**Crystals that contain titanium: matching a target volume per atom**

Which of 10 crystals that contain titanium has a volume per atom of 11.271 Å³, within 0.200 Å³? Each candidate is calculated in turn. The calculations use PBE in GPAW 26.7.0.

For all candidates, the mean atomic mass is known in advance. The values follow.

| candidate | structure | mean atomic mass (u) |
|---|---|---|
| Ti3W2Si3 | P6_3/mcm | 74 |
| TiSi3C4 | P-4m2 | 23 |
| CsTi2P2 | I4/mmm | 58 |
| TiNi3Si3Ge | Pm | 48 |
| BaTiO3 | Amm2 | 47 |
| TiTaSi2Ge2 | C2 | 72 |
| Ti3NiSi4 | Pmc2_1 | 39 |
| Ti2PdPtSiGe | Pmm2 | 83 |
| TiWMo2Si8 | I-4m2 | 54 |
| BaCaTi4Pb2O12 | Amm2 | 49 |

Among crystals that contain titanium, a higher mean atomic mass mostly goes with a larger volume per atom. Earlier results show this. The choice of candidate follows from it. The opening candidate is Ti3W2Si3, with a result of 15.316 Å³. The result is above the target. So a crystal with a lower mean atomic mass comes next: CsTi2P2, at 58 u. It yields 26.691 Å³. With CsTi2P2, the result drifted away from the target. So the mean atomic mass is only a rough guide. The search goes on. Since the value is too high, we picked TiSi3C4, which has a lower mean atomic mass of 23 u. The result is 11.230 Å³. The match is found. The search ends here, after three runs.